## Finding the strain along [001] under uniaxial stress that gives Al5Ga3As8 (Cm) its wanted minimum direct gap

Calculations with WC in SIESTA tell us at which strain along [001] under uniaxial stress the minimum direct gap of Al5Ga3As8 (Cm) equals 0.988 eV within 0.008 eV. r2SCAN provides the relaxed crystal structures that these calculations start from. Only the settings 0, +0.75, +1.5 and +2.25 % are available for a run, and the search stays within them.

A first run at 0 % returns 1.089 eV. The search starts at the end of the available range, but the value there is too high. As a result, every remaining candidate lies on one side, and +0.75 % comes next. It yields 1.040 eV. From a straight line through the last two points, the target lies at about +1.55 %. The nearest setting, +1.5 %, gives 0.984 eV. This meets the target of 0.988 eV within the tolerance, after three runs in total.

We now gather the runs described so far into one table, keeping the order in which they are carried out.

```json
[
  {"strain (%)": 0, "minimum direct gap (eV)": 1.089},
  {"strain (%)": 0.75, "minimum direct gap (eV)": 1.040},
  {"strain (%)": 1.5, "minimum direct gap (eV)": 0.984}
]
```